We have 14 crystals of space group P3m1 that contain copper and want one whose Fermi velocity is 4.84 ×10⁵ m/s, give or take 0.20 ×10⁵ m/s. The Fermi velocity is calculated with VASP at the PBE level, one crystal at a time.

The mean atomic mass is already known for all the candidates. It is listed below.

```
candidate  mean atomic mass (u)
CoNiCu2                    61.2
AlCuIr                     94.2
InCuSnBi                  126.5
ZnCuSeS                    60.0
CuAgSnBi                  124.8
InCuAgPd                   98.2
NiCuSe2                    70.0
ZnCuS2                     48.3
AlCuAg2                    76.6
CuAuSnSb                  125.2
InCuSeS                    72.3
AlNiCu2                    53.2
Ti2AlCu                    46.6
YCuTeO                     74.0
```

Among crystals of space group P3m1 that contain copper, a higher mean atomic mass has mostly gone with a higher Fermi velocity in earlier results, and this helps us decide what to try next.

We start with AlCuAg2, whose Fermi velocity comes out as 10.32 ×10⁵ m/s. We are above the target, so we go to Ti2AlCu, whose mean atomic mass is lower at 46.6 u. This gives 2.58 ×10⁵ m/s. The last two results define a straight line that reaches the target at a mean atomic mass of about 55.4 u. AlNiCu2, with 53.2 u, is the closest of the remaining crystals, and it gives 4.98 ×10⁵ m/s. The result is near enough to 4.84 ×10⁵ m/s, and this crystal is the one we wanted.